Calculations with PBE in GPAW 26.7.0 are used to find the share of Se replaced by Te at which the volume per atom of Cd2SeS (P3m1) matches 27.655 Å³, with a tolerance of 0.100 Å³. Runs were possible at 0, 33.3, 66.7 and 100 % only, and the discussion below is confined to these settings.

At 100 %, the initial calculation yields a value of 30.673 Å³.

An extreme setting was chosen for the first run, and the result exceeds the target. Consequently the search is confined to one side of the range. The next run, at 33.3 %, returns 28.636 Å³.

The straight line defined by the last two results crosses the target at roughly 1 %. The run at 0 %, the nearest setting, gives 27.691 Å³.

The deviation from the target is within the tolerance. The search is accordingly complete after three runs.

The table that follows records each run in turn, from the first to the last.

```
share replaced (%)  volume per atom (Å³)
100                               30.673
33.3                              28.636
0                                 27.691
```